At which share of In replaced by Al does the band gap of In2AsP (R3m) come to 0.942 eV, within 0.060 eV? This is determined by calculations with PW91 in SIESTA 5.4.2. Prior to these calculations, all structures had been relaxed with PBE. The available settings are limited to 0, 25, 50, 75 and 100 %, and no runs are possible in between.

A first run at 25 % gives a value of 0.305 eV. This is too low, and the direction is not yet known. A second run at 0 % gives 0.000 eV. A straight line through the two latest points meets the target near 77 %, so 75 % is chosen. Result: 1.130 eV. Runs at 25 % and 75 % lie on either side of the target. At 50 %, in between, the value is 0.972 eV. The search ends here, since the result is close enough to the target. Total: four runs.